Among 16 crystals of space group P3m1 that contain carbon, one was sought with a density of 5.4 g/cm³, within 0.1 g/cm³. The LDA calculations, run in CP2K, took one candidate at a time.

The table gives the mean atomic mass of each candidate, known in advance.

```
candidate   mean atomic mass (u)
Si3Sn2C                    55.61
MoSiC2                     37.01
Si3SnC4                    31.38
Si3Sn3C2                   58.05
TiC                        29.94
SiGeC                      37.58
Si5GeC4                    26.11
Si5PbC6                    34.97
GeSn6C5                    70.41
Si3PbC4                    42.44
SnC                        65.36
V2Ge2SnC                   62.98
Si4Ge2PbC3                 50.08
Si3GeC4                    25.62
Si2SnC3                    35.15
GeSn2C                     80.52
```

For crystals of space group P3m1 that contain carbon, earlier results suggested that a higher mean atomic mass usually meant a higher density, so the search followed that lead.

The calculation for Si3GeC4, the first candidate, gave 4.1 g/cm³. The value was too low, pointing to a higher mean atomic mass. The next candidate, Si4Ge2PbC3 with 50.08 u, gave 5.8 g/cm³. A linear estimate from the last two results pointed to a mean atomic mass of roughly 44.32 u. The closest candidate left was Si3PbC4 (42.44 u), which gave 6.0 g/cm³. The result for Si3PbC4 moved away from the target, against the rule of thumb, so the mean atomic mass was not all that counted. The search went on. Since the value was above the target, Si5PbC6 was tried next, with a lower mean atomic mass of 34.97 u. The result was 5.2 g/cm³. A straight line through the last two results put the target at a mean atomic mass of about 36.84 u. Of the remaining candidates, MoSiC2 came nearest, with 37.01 u, and it gave 5.5 g/cm³. This crystal met the target, and the search ended there.